The question here is at which thickness of a film with (11-20) faces the density of states near the Fermi level of HfMoN2 (P-6m2) reaches 0.238 states/eV per atom, within 0.020 states/eV per atom. We answer it with PBEsol calculations in VASP. The settings available for a run are 5.4, 7.2, 9 and 10.8 Å, and nothing in between.

We start at 10.8 Å and get 0.596 states/eV per atom. With the first run at the end of the range already too high, every remaining candidate lies on one side. The workflow picks 7.2 Å and obtains 0.316 states/eV per atom. We are getting closer but are not there yet, so we continue to 5.4 Å and obtain 0.239 states/eV per atom. Since the value is within the tolerance, the workflow stops at this point.